For KF (rock salt), the pressure giving a band gap of 9.4 eV, with a tolerance of 0.1 eV, was searched for. The calculations were carried out at the B3LYP level using Quantum ESPRESSO 7.5. The crystal structures had been relaxed beforehand with r2SCAN. Runs are available at 0, 4, 8 and 12 GPa only.

The search was started at 0 GPa. The result was 8.5 eV.

A value below the target was obtained in the first run, which used a setting at one end of the range. The search is therefore continued on the one remaining side, with 8 GPa. The result is 9.4 eV.

This lies within the tolerance, and the search is ended.